This memo describes a search for the pressure at which TeSO6 (R-3) has a lattice parameter c of 12.2709 Å, with a tolerance of 0.0030 Å. The calculations use TPSS in VASP. Only the following settings can be evaluated: 0, 1.5, 3 and 4.5 GPa.

The first run, at 0 GPa, gives 12.3245 Å. At this stage the result is too high. It is known that pressure usually shortens the lattice parameters. The search therefore moves to 1.5 GPa, where the value is 12.3064 Å.

From a straight line through the previous two points, the target should be reached at roughly 4.4 GPa. The next run, at 4.5 GPa, gives 12.2708 Å. The result agrees with the target of 12.2709 Å within the tolerance, so no further runs are needed.

The table below lists each run described above, in the order performed.

| pressure (GPa) | c (Å) |
|---|---|
| 0 | 12.3245 |
| 1.5 | 12.3064 |
| 4.5 | 12.2708 |